Sought here is the pressure that gives ReB2 (P6_3/mmc) a c-axis product of resistivity and mean free path of 6.101 ×10⁻¹⁶ Ω m² within 0.010 ×10⁻¹⁶ Ω m². The values come from PBEsol in the unnamed plane-wave code. Sampling is restricted to 0, 4, 8, 12 and 16 GPa, with nothing in between.

Starting at 0 GPa yields 6.176 ×10⁻¹⁶ Ω m². With the first run at a limit of the range and its value too high, the remaining choices all lie on one side. The run at 4 GPa yields 6.106 ×10⁻¹⁶ Ω m². This falls within the tolerance, so the search for 6.101 ×10⁻¹⁶ Ω m² ends with two runs.